Which biaxial strain in the (100) plane gives NbRu2Mo (P4/mmm) a density of 10.646 g/cm³, to within 0.010 g/cm³? Runs with MS2 in VASP settle the question. You can run the calculation only at -0.75, 0, +0.75 and +1.5 %.

A first calculation at 0 % gives 10.746 g/cm³.

The current value is too high. From physics we know that stretching a crystal usually lowers its density, so +0.75 % is the sensible next choice. It yields 10.649 g/cm³.

With this result the search is complete.